Using PBEsol in GPAW, we vary the biaxial strain in the (0001) plane for TiMnO3 (R-3) until its band gap comes to 1.11 eV, within 0.01 eV. Only the settings -4.5, -3, -1.5 and 0 % are available for runs.

Our first run is at -4.5 %. It yields 0.82 eV. Starting from an extreme setting gave a value that is too low. That leaves settings on one side only, and the next run, with -3 %, gives 0.94 eV. From the last two runs, a linear estimate places the target at about -0.9 %. At -1.5 %, the nearest available setting, we obtain 1.04 eV. A straight line through the last two runs reaches the target at about -0.4 %. The nearest available setting is 0 %, which gives 1.11 eV. The run at 0 % gives 1.11 eV, which meets the target of 1.11 eV. This took four runs.

All of the runs mentioned so far are collected below in the order they were made.

\begin{tabular}{lr}
\hline
strain (\%) & band gap (eV) \\
\hline
-4.5 & 0.82 \\
-3 & 0.94 \\
-1.5 & 1.04 \\
0 & 1.11 \\
\hline
\end{tabular}